Setting the density of states near the Fermi level of Ti4CN (Cmmm) by thickness of a film with (100) faces

We need the thickness of a film with (100) faces that brings the density of states near the Fermi level of Ti4CN (Cmmm) to 0.73 states/eV per atom, within 0.01 states/eV per atom. Runs are made with r2SCAN in VASP 6.6.1. The crystal structures were relaxed beforehand with PBE. We can run at 3.5, 7.1, 10.6 and 14.1 Å and at no other setting.

First run, at 10.6 Å: 0.83 states/eV per atom.

Too high, and one point cannot show the trend. Second run at 14.1 Å: 0.73 states/eV per atom. This is within the tolerance. The search ends after two runs.